### Finding the biaxial strain in the (0001) plane at which CoAg (R-3m) reaches a target mean nearest-neighbour distance

Target: a mean nearest-neighbour distance of 2.64 Å ± 0.01 Å for CoAg (R-3m). Runs with PBEsol in VASP vary the biaxial strain in the (0001) plane until the target is met. Runs are possible only at -0.8, 0, +0.8 and +1.6 %.

At 0 %, the first result is 2.67 Å. With the value too high, the search turns to -0.8 %, because stretching a crystal usually moves its atoms apart. The run gives 2.65 Å. The result is close enough to the target of 2.64 Å. The search stops here.